I went looking among 8 crystals that contain manganese for one with a transverse speed of sound of 4.39 km/s (tolerance 0.05 km/s), running MACE 0.3.16 with MACE-MPA-0 on one candidate after another.

Earlier calculations give the mean nearest-neighbour distance for each candidate, as follows:

| candidate | structure | mean nearest-neighbour distance (Å) |
|---|---|---|
| MnFeNi5Pd | Immm | 2.57 |
| MnCoSiGe | P2_1 | 2.34 |
| Zr2V3Mn | R-3m | 2.67 |
| MnSnSe3 | R3 | 2.67 |
| MnCd3O4 | P4/mmm | 2.36 |
| MnFeNi6 | Fm-3m | 2.52 |
| MnFe7B4 | Cmm2 | 2.14 |
| Mn2AlCu | Pmmm | 2.61 |

Earlier results for crystals that contain manganese show that those with a larger mean nearest-neighbour distance mostly have a lower transverse speed of sound, so I used that to guide my choice. The first crystal I calculated was MnFeNi6, which gave 3.50 km/s. That was too low. I tried MnCoSiGe next, with a mean nearest-neighbour distance of 2.34 Å, which is smaller, and found 3.61 km/s. As the last result was too low, the search moved to a smaller mean nearest-neighbour distance and took MnFe7B4 (2.14 Å), giving 4.41 km/s. So this one fits, and I did not need to look further.